Calculations with r2SCAN in VASP, one candidate at a time, are used to find which of 9 films that contain sulfur has an ionisation energy of 6.01 eV, allowing 0.05 eV.

What earlier calculations tell us about the mean nearest-neighbour distance of the candidates is summarised in this table.

| candidate | crystal structure | film | mean nearest-neighbour distance (Å) |
|---|---|---|---|
| BaMoS4(001) | I4_1/a | 16.2 Å | 2.35 |
| Zr2HfS6(11-20) | P-3m1 | 7.0 Å | 2.47 |
| MgZn4S5(11-20) | R3m | 5.8 Å | 2.28 |
| BaZrS3(100) | Pnma | 3.5 Å | 2.58 |
| TlS(100) | I4/mcm | 7.7 Å | 2.72 |
| KCSN(010) | Pbcm | 6.6 Å | 1.69 |
| Zn5TeSeS3(010) | Imm2 | 5.9 Å | 2.34 |
| KHgS(001) | C2/m | 14.2 Å | 2.84 |
| Zn2BeSeS2(010) | Imm2 | 22.2 Å | 2.20 |

Past results for films that contain sulfur suggest that a larger mean nearest-neighbour distance mostly comes with a lower ionisation energy. The search leans on that tendency when picking candidates. The calculation begins with MgZn4S5(11-20) and returns 6.35 eV. Being too high, the result points towards a larger mean nearest-neighbour distance, so BaMoS4(001) is tried next. Its mean nearest-neighbour distance is 2.35 Å, and it yields 6.02 eV. The result sits close enough to the target to settle the matter, and the search ends with this crystal after two runs.